### Setting the density of WMo3O12 (Pm) by means of strain along [100] under uniaxial stress

The density of WMo3O12 (Pm) depends on the strain along [100] under uniaxial stress. The aim is a value of 5.425 g/cm³, within 0.004 g/cm³. The runs use rev-vdW-DF2 in VASP 6.6.1. Calculations are available only at -2.4, -1.2, 0, +1.2 and +2.4 %.

The search starts at -2.4 %. The result is 5.441 g/cm³. A result that is too high calls for a change of setting. The change is chosen because stretching a crystal usually lowers its density. -1.2 % is taken next. It yields 5.423 g/cm³. The target of 5.425 g/cm³ is reached within the tolerance. The search ends after two runs.